Among 12 crystals of space group Pmmm, which one comes to a Fermi velocity of 10.35 ×10⁵ m/s, within 0.10 ×10⁵ m/s? To find out, PBEsol calculations are run in VASP 6.6.1, one crystal at a time. The table below collects the volume per atom for every candidate, as found in earlier calculations.

| candidate | volume per atom (Å³) |
|---|---|
| FeCoPdRh | 12.66 |
| InCuAgRu | 15.28 |
| AlGaCu | 15.89 |
| FeNi3 | 10.57 |
| NiPtMo2 | 13.90 |
| CoRuWMo | 13.56 |
| NbAlCoNi | 12.85 |
| AlFePdRh | 13.36 |
| TiTaGe2 | 15.86 |
| Ti2AlGa | 15.41 |
| TiAl2W | 15.29 |
| MnAlNiAu | 13.35 |

Earlier results for crystals of space group Pmmm show that those with a larger volume per atom mostly have a higher Fermi velocity. This guides the choice of the next candidate. The search begins with TiTaGe2, whose Fermi velocity is 3.95 ×10⁵ m/s. The value falls short, so the next choice is AlGaCu, with a larger volume per atom of 15.89 Å³. It comes out at 10.36 ×10⁵ m/s. The result is within the tolerance. This is the crystal we were searching for.